Finding the pressure that gives TiC (rock salt) a target maximum zone-centre phonon frequency without LO shift

Runs with GFN1-xTB in tblite are used to find the pressure at which the maximum zone-centre phonon frequency without LO shift of TiC (rock salt) equals 408.18 cm⁻¹ within 1.00 cm⁻¹. Calculations are available only at the following settings: 0, 2.5, 5 and 7.5 GPa.

The search begins at 0 GPa, with a result of 379.77 cm⁻¹.

Starting at an extreme setting gave a value below the target. The remaining candidates therefore all lie on one side, and 2.5 GPa is tried next. The result is 389.76 cm⁻¹.

The last two runs, joined by a straight line, point to about 7.1 GPa. The run at 7.5 GPa, the nearest setting, gives 408.66 cm⁻¹.

This lies within the tolerance of the target, so the search ends after three runs.